Among 10 crystals of space group P-3m1, one with a density of 3.42 g/cm³, within 0.30 g/cm³, was sought. Each candidate was calculated in turn with PBEsol in VASP. The mean atomic mass was available for all candidates before the search and is shown in the following table.

| candidate | mean atomic mass (u) |
|---|---|
| CrPtTe4 | 126 |
| NaVS2 | 35 |
| KBa2Bi3O9 | 72 |
| Au5PdSn6 | 150 |
| Ca2MgSe3 | 57 |
| Nb3CN2 | 53 |
| ScGaCu2O4 | 38 |
| Sr2CaHg3 | 136 |
| Hf2MoN3 | 82 |
| BaMn2P2 | 62 |

For crystals of space group P-3m1, earlier results indicated that the density is mostly higher where the mean atomic mass is higher. This was used to pick candidates.

The search began with BaMn2P2, whose density came out as 5.55 g/cm³.

This was too high, so a crystal with a lower mean atomic mass came next: NaVS2, with a mean atomic mass of 35 u. It gave 3.26 g/cm³.

The search ended here, since this crystal was the one being looked for.